### Matching a target minimum direct gap within a set of crystals that contain fluorine

Among 12 crystals that contain fluorine, we look for a minimum direct gap of 7.0 eV. A deviation of up to 0.2 eV is accepted. Candidates are calculated one by one with PBEsol, using CP2K. These calculations start from structures relaxed with r2SCAN.

Known in advance: the mean atomic mass of each candidate. Here it is:

```
candidate         mean atomic mass (u)
CaF2 (Pnnm)                       26.0
NaAsNF (R3m)                      32.7
BaMnSbF (P4/nmm)                  83.3
K2TiF6 (P-3m1)                    26.7
FeF2 (P4_2/mnm)                   31.3
RbSrCO3F (P-6m2)                  36.0
NiF2 (P4_2/mnm)                   32.2
NaLiMg2F6 (Amm2)                  19.3
ZnF2 (rutile)                     34.5
MnF2 (P4_2/mnm)                   31.0
FeSbO2F2 (C2/c)                   41.3
MnF2 (rutile)                     31.0
```

Earlier results for crystals that contain fluorine give a useful rule. A higher mean atomic mass mostly comes with a smaller minimum direct gap. So the mean atomic mass guides the choice.

First candidate: BaMnSbF. Result: 0.8 eV. Too low. We move to a lower mean atomic mass and pick FeSbO2F2, whose mean atomic mass is 41.3 u. This gives 0.8 eV. This is too low. So the next crystal should have a lower mean atomic mass. We take NaLiMg2F6, with mean atomic mass 19.3 u. It gives 7.0 eV. The result is within the tolerance of the target. We have found the crystal.